## Finding the share of Zn replaced by Mg that gives ZnSe (zinc blende) the wanted band gap

At which share of Zn replaced by Mg does the band gap of ZnSe (zinc blende) reach 2.13 eV, within 0.07 eV? I answer this question with HSE06@PBE calculations in GPAW. The geometries were fixed in advance by a relaxation with PBE, and these calculations used them as they were. For this question, I am limited to 0, 25, 50, 75 and 100 %.

The first run, at 75 %, gives 2.98 eV. That is too high, and a single run does not tell me which way to go, so I make a second run at 50 %. It gives 2.64 eV.

The direction was right and the step too small. At 25 %, further on, the value is 2.36 eV. A linear estimate based on the last two runs gives about 4 %. Since 0 % is the nearest setting available, I run it and find 2.12 eV. This is within the tolerance, so the search ends here.

The table below lists all the runs I have just described, in the order in which I made them.

```
share replaced (%)	band gap (eV)
75	2.98
50	2.64
25	2.36
0	2.12
```